Calculations with r2SCAN in VASP 6.6.1 are used to determine the strain along [1-100] under uniaxial stress at which the minimum direct gap of ZnS (P3m1) equals 2.66 eV, within 0.01 eV. Only a limited set of settings is available for the calculations, namely 0, +0.8, +1.6 and +2.4 %.

First, the calculation is carried out at +2.4 %. The result is 2.62 eV. The first run is made at an extreme setting and yields a value that is too low. The remaining settings all lie on one side of it, so +0.8 % is chosen next. The result is 2.70 eV. A straight-line estimate from the last two runs gives approximately +1.60 %. The nearest possible setting, +1.6 %, is taken, and a value of 2.66 eV results. The target of 2.66 eV is thus met within the tolerance, and the search is complete after three runs.